**Identification of a crystal of prescribed band gap among crystals that contain tin**

To find which of 11 crystals that contain tin has a band gap of 0.9 eV within 0.1 eV, calculations with vdW-DF in SIESTA were carried out candidate by candidate. Prior to these calculations, the structures were relaxed with PBE.

Each candidate's mean atomic mass, known beforehand, is shown below.

```
candidate              mean atomic mass (u)
SnPb4SeS4 (I4mm)                      115.5
HfSiGeSnO8 (Cm)                        43.8
Sr2ZrSnO6 (Amm2)                       48.1
Sr2HfSnO6 (I4/m)                       56.8
Na9Sn4 (Cmcm)                          52.4
RbKLa2Sn4O12 (I4/mmm)                  53.5
Sn2SeS (Pmn2_1)                        87.1
BaNiSnTe4 (I-4)                       117.9
Ag2Sn3 (P-3m1)                        114.4
Si2Ge7Sn (R3m)                         68.3
Ge2SnTe2Se (P3m1)                      99.7
```

Earlier results for crystals that contain tin show that those with a higher mean atomic mass mostly have a smaller band gap. This relation was used to guide the choice of candidates.

For Ag2Sn3, the first candidate, the calculation gave 0.0 eV. This result is too low, so a candidate with a lower mean atomic mass was taken next: Ge2SnTe2Se, with a mean atomic mass of 99.7 u. It gave 0.7 eV. A straight line through the last two results places the target at a mean atomic mass of about 95.5 u. Of the remaining candidates, Sn2SeS comes nearest (87.1 u), and it gave 0.9 eV. The result matches the target of 0.9 eV, and the search among the crystals was ended.